We searched among 13 crystals that contain zinc for one with a Debye temperature of 152.95 K, within 10.00 K, calculating the Debye temperature with SevenNet-l3i5+D3(BJ) in SevenNet for one candidate at a time. Earlier calculations provide the mean nearest-neighbour distance for each candidate, and these values are collected in the following table.

| candidate | mean nearest-neighbour distance (Å) |
|---|---|
| HfZn2PbO6 (R3) | 2.03 |
| Mg5Zn3TeSeS6 (Cm) | 2.41 |
| Zn4SiGeO8 (I-4) | 1.79 |
| ZnHgTeSe (R3m) | 2.56 |
| ZnHg5S6 (Pm) | 2.48 |
| ZnCdC2O6 (R32) | 1.48 |
| Zn2AlAgS4 (I-42m) | 2.31 |
| ScZnInO4 (R3m) | 2.04 |
| MgZn5O6 (R3) | 1.98 |
| HfZn2GeO6 (R3) | 1.95 |
| Zn3CdHg2Se6 (Cm) | 2.52 |
| ZnAlTlO4 (R3m) | 1.97 |
| Mg3Zn2CdSe3S3 (P31m) | 2.42 |

The choice of candidates was guided by earlier results for crystals that contain zinc, in which a larger mean nearest-neighbour distance mostly goes together with a lower Debye temperature. For the first candidate, Mg5Zn3TeSeS6, we obtain a Debye temperature of 270.10 K. This is above the target, so we turned to a crystal with a larger mean nearest-neighbour distance, namely ZnHgTeSe (2.56 Å), which gives 155.26 K. The crystal thus meets the target of 152.95 K within the tolerance and is the one the search was aimed at.